Search for a chosen density among crystals of three elements

Calculations with PET-OMAD-S in UPET search 14 crystals of three elements for a density of 6.6 g/cm³, within 0.3 g/cm³. One candidate is calculated at a time.

The mean atomic mass of each candidate is already known. It is listed below.

```
candidate,structure,mean atomic mass (u)
Ge6SeS5,P-3m1,56.25
NiCuRu,Imm2,74.44
Cu2HgI4,P-42m,119.33
Ba2Ni5Ge4,C2/m,78.06
Zr3HfO8,Immm,48.35
Pb3TeSe2,Immm,151.19
LiCu2Si,Heusler,40.53
Al2Ga3As5,I-4m2,63.77
TiSi2O6,C2/c,22.23
NbRhPb,half-Heusler,134.34
Si3PbC4,Amm2,42.44
Sn3PbSe4,Pm-3m,109.90
ReWO6,P4/mbm,58.26
Mg3Se2S,P3m1,43.82
```

In crystals of three elements, the mean atomic mass and the density mostly rise together, as earlier results show. Those with a higher mean atomic mass thus tend to have a higher density. This guided the search.

The first candidate is NbRhPb. Its density is 11.2 g/cm³.

The result is too high. The next crystal, ReWO6, has a lower mean atomic mass of 58.26 u. It yields 7.2 g/cm³.

A linear estimate from the last two results gives a mean atomic mass of about 46.85 u. The closest remaining crystal is Zr3HfO8, at 48.35 u. Its result is 6.4 g/cm³.

This crystal is the one sought. The search needed three runs in total.